## Determination of the biaxial strain in the (001) plane at which AlInAs2 (P-4m2) reaches a specified volume per atom

At which biaxial strain in the (001) plane does the volume per atom of AlInAs2 (P-4m2) come to 25.740 Å³, to within 0.020 Å³? Calculations with PBE+D4 in VASP are used to answer this. Calculations are available only at the following settings: 0, +0.75, +1.5 and +2.25 %.

At 0 %, the initial calculation yields 25.417 Å³. So far the result is too low. It is known that stretching a crystal usually gives it more volume. The search therefore moves to +1.5 %, which yields 25.744 Å³. With this result inside the tolerance, the search is complete after two runs. An interpolation between the calculated points places the exact value of 25.740 Å³ at roughly +1.482 %.